# Finding the biaxial strain in the (0001) plane at which Sb (R-3m) reaches a target in-plane stress

The aim is to find the biaxial strain in the (0001) plane at which Sb (R-3m) has an in-plane stress of 1.174 GPa, within 0.200 GPa. Each run is an SCAN calculation in VASP. Only the settings -2, -1, +1 and +2 % are available for runs.

The search begins at +2 %, which gives 2.056 GPa.

The search moves to +1 %, because the value is too high and more stretching needs more tensile stress. At +1 % the result is 1.056 GPa. This matches the target within tolerance. Two runs in total.